Among 12 crystals of space group R-3, the aim was a minimum direct gap of 5.2 eV to within 0.2 eV. Each candidate was calculated in turn with HSE06@PBE in GPAW 26.7.0. All structures had first been relaxed with PBE.

The known mean atomic mass of all candidates is given below.

```
candidate  mean atomic mass (u)
AlInS3                    47.60
Li2TaNbO6                 38.37
ZnGeCl6                   43.84
MgZrB2O6                  23.31
AlInO3                    37.96
La2WO6                    61.96
Tl6SeO6                  107.79
La2SnPbO6                 69.97
LiPF6                     18.99
Li6WO6                    24.73
AlGaBi2O6                 61.07
Ba2TaSbS6                 76.97
```

Earlier results for crystals of space group R-3 showed that those with a higher mean atomic mass mostly had a smaller minimum direct gap, and this guided the choice.

The search began with AlGaBi2O6, at 3.9 eV. Since the result was too low, we chose AlInS3, with a lower mean atomic mass of 47.60 u. It gave 2.4 eV. For AlInS3, the value went the wrong way, which showed that the mean atomic mass was not the only factor. We carried on. To bring the value up, we picked LiPF6, with a lower mean atomic mass of 18.99 u, and obtained 10.1 eV. From a straight line through the two latest results, the target lay near a mean atomic mass of 37.20 u. We took AlInO3, at 37.96 u, and obtained 4.2 eV. Too low: the next choice was Li6WO6, whose mean atomic mass was lower at 24.73 u. The result was 5.1 eV. That matched the target of 5.2 eV, so the search stopped after five runs.